At what biaxial strain in the (0001) plane is the minimum direct gap of Zn2SiSnO6 (R3) equal to 5.281 eV, within 0.030 eV? PBE0@PBE calculations in GPAW give the answer. Structures had been relaxed with r2SCAN before these calculations. Runs are possible only at the following settings: -2.4, -1.2, 0, +1.2 and +2.4 %.

The search starts at 0 %, with a result of 5.177 eV. The result is too low, and a single run cannot tell which way to move. At -1.2 % it is 5.348 eV. Between -1.2 % and 0 % the result crosses 5.281 eV, yet neither setting lands within the tolerance. No setting in between is available. The nearest result is 5.348 eV, from -1.2 %. Interpolating linearly gives about -0.7 %.